## Finding the pressure that gives CdPbTeSe (R3m) the density we want

Which pressure gives CdPbTeSe (R3m) a density of 8.223 g/cm³, to within 0.040 g/cm³? We find out by calculating with r2SCAN in GPAW 26.7.0. Here the calculations cover 0, 1.5, 3, 4.5 and 6 GPa and no other settings.

Our first try is at 0 GPa, and it comes out at 7.660 g/cm³.
Right now we are too low. Here the physics helps: pressure raises the density. That points us to 3 GPa, which gives 8.052 g/cm³.
If we draw a straight line through the last two points, it reaches the target near 4.3 GPa. We run the closest available setting, 4.5 GPa, and get 8.225 g/cm³.
Close enough: the result sits within the tolerance, so the search ends here.